### Search over biaxial strain in the (001) plane for the band gap of AlGa2As2P (C2)

This search looks for the biaxial strain in the (001) plane at which the band gap of AlGa2As2P (C2) comes to 1.09 eV, to within 0.02 eV. PBEsol calculations, run in VASP 6.6.1. The available settings are 0, +0.75, +1.5 and +2.25 %, and no others can be run.

Run 1: 0 %, result 1.22 eV. Run one sat at the edge of the available settings and came out too high. With one side left to search, +0.75 % is next. Result: 1.13 eV. Still short of the target. Further on, at +1.5 %: 1.04 eV. Result of the search: no setting fits. The neighbours +0.75 % and +1.5 % bracket 1.09 eV, but both lie outside the tolerance. Closest is +0.75 % with 1.13 eV. A straight line through both results crosses 1.09 eV at roughly +1.08 %.